Which biaxial strain in the (001) plane gives ZrHfNb2N4 (Pmm2) the wanted volume per atom?

For ZrHfNb2N4 (Pmm2), the task is to find the biaxial strain in the (001) plane at which the volume per atom comes to 11.545 Å³, give or take 0.030 Å³. The runs were done with r2SCAN in VASP. One thing to be aware of is that the setting cannot be varied freely. Runs are possible at -2, -1, 0, +1 and +2 % and at no other values.

The first run, at 0 %, gives 11.208 Å³. The current result is too low, and stretching a crystal usually gives it more volume. Putting those two together, the next setting to try was +1 %. It gave 11.368 Å³. If the value changed linearly, the target would be reached near +2.1 %. So the next run is at +2 %, the nearest setting available, giving 11.529 Å³. This result is within the tolerance, which ends the search.